**On the maximum zone-centre phonon frequency without LO shift of crystals of four elements and the choice of a crystal with a set value**

Among 15 crystals of four elements, a crystal with a maximum zone-centre phonon frequency without LO shift of 240.2 cm⁻¹, within 20.0 cm⁻¹, was sought by calculating the maximum zone-centre phonon frequency without LO shift of one candidate after another with PET-OMat-S in UPET 0.3.1. Values of the volume per atom from earlier calculations are available for all candidates and are given in the table.

| candidate | structure | volume per atom (Å³) |
|---|---|---|
| ZnFeCoSi | F-43m | 12.06 |
| CoNi3Si3Ge | Pm | 12.40 |
| HfNb7C2N6 | Pmm2 | 11.24 |
| VMoSi2C4 | P3m1 | 11.30 |
| ScAlIn2N4 | R3m | 11.50 |
| TiMoSiC3 | P3m1 | 12.24 |
| CuRhSbAs | P3m1 | 18.23 |
| LiCo4Bi2P | P4/mmm | 19.71 |
| LaYTa2S8 | Cm | 23.89 |
| TiTaNb2O8 | Pmmm | 11.94 |
| Pt2Sb2PCl | P2_1 | 21.24 |
| AlGa2AsN2 | P3m1 | 14.95 |
| Sc2CrFeO6 | R3 | 11.12 |
| Sr2FeWSe6 | Fm-3m | 25.07 |
| Hf2NbGeO8 | Amm2 | 11.26 |

For crystals of four elements, earlier calculations indicate that the maximum zone-centre phonon frequency without LO shift is mostly lower where the volume per atom is larger. The search made use of this. The search begins with TiMoSiC3, which gives 750.5 cm⁻¹. The value being too high, the search turns to LaYTa2S8, which has a larger volume per atom (23.89 Å³). Its calculated value is 437.4 cm⁻¹. Too high a value calls for a larger volume per atom, so Sr2FeWSe6, with 25.07 Å³, follows and gives 250.0 cm⁻¹. This crystal is therefore the one that was sought, and the search ended there.